The question is which of 12 crystals of space group Pm-3m reaches a bulk modulus of 95.9 GPa, within 8.0 GPa. I compute the candidates one by one with SevenNet-l3i5 in SevenNet 0.13.0.

From earlier calculations, I already have the mean nearest-neighbour distance for every candidate:

<table>
<tr><th>candidate</th><th>mean nearest-neighbour distance (Å)</th></tr>
<tr><td>Y3ScS4</td><td>2.73</td></tr>
<tr><td>Ca3SnO</td><td>2.63</td></tr>
<tr><td>VNi3N</td><td>2.02</td></tr>
<tr><td>Hf3CrN4</td><td>2.23</td></tr>
<tr><td>Ti3NbN4</td><td>2.16</td></tr>
<tr><td>VFe3N</td><td>2.01</td></tr>
<tr><td>MgCd3O4</td><td>2.35</td></tr>
<tr><td>Hf3NbN4</td><td>2.26</td></tr>
<tr><td>La3ScO</td><td>2.76</td></tr>
<tr><td>Mg3ZnS4</td><td>2.60</td></tr>
<tr><td>Mg3CdO4</td><td>2.22</td></tr>
<tr><td>GaW3C</td><td>2.25</td></tr>
</table>

I chose candidates with this in mind: among crystals of space group Pm-3m, earlier results show that the bulk modulus is mostly lower where the mean nearest-neighbour distance is larger.

1. I start with Hf3NbN4, whose bulk modulus comes out at 270.9 GPa.
2. Too high, so next comes La3ScO with a larger mean nearest-neighbour distance of 2.76 Å, giving 61.6 GPa.
3. A linear estimate gives a mean nearest-neighbour distance of about 2.68 Å. The nearest remaining candidate is Y3ScS4 with 2.73 Å, and its result is 95.8 GPa.

This is the crystal I was looking for.